Aim: find the pressure at which B2PN (Cmm2) has a lattice parameter c of 5.0217 Å (tolerance 0.0020 Å). Method: GFN1-xTB, run in tblite 0.8.0. Calculations are limited to the settings 0, 1.5, 3, 4.5 and 6 GPa.

Began at 0 GPa and got 5.0277 Å. As the value is too high and pressure usually shortens the lattice parameters, the search moves to 3 GPa. This gives 5.0090 Å.

Drawing a straight line through the last two points puts the target near 1.0 GPa. The closest setting on offer is 1.5 GPa. Result: 5.0179 Å. The target of 5.0217 Å lies between the results of the neighbouring settings 0 GPa and 1.5 GPa. Both fall outside tolerance, so the search stops here. 1.5 GPa is the nearer, at 5.0179 Å. A straight line between them meets the target at roughly 0.9 GPa.